Finding the biaxial strain in the (010) plane that gives HfSn3O8 (Pmmm) a set volume per atom

At which biaxial strain in the (010) plane would the volume per atom of HfSn3O8 (Pmmm) come to 13.5 Å³, within 0.1 Å³? We answered this with PET-OMat-S runs in UPET. The available runs covered 0, +1.5, +3 and +4.5 % and no other settings.

Starting at 0 %, we obtained 12.7 Å³. So far the value had been too low. As stretching a crystal usually gives it more volume, the search continued at +1.5 %, where the result was 13.0 Å³.

Following a straight line through the previous two runs to about +4.0 %, we ran at the nearest setting, +4.5 %, and obtained 13.6 Å³. It was within the tolerance, so the search stopped there.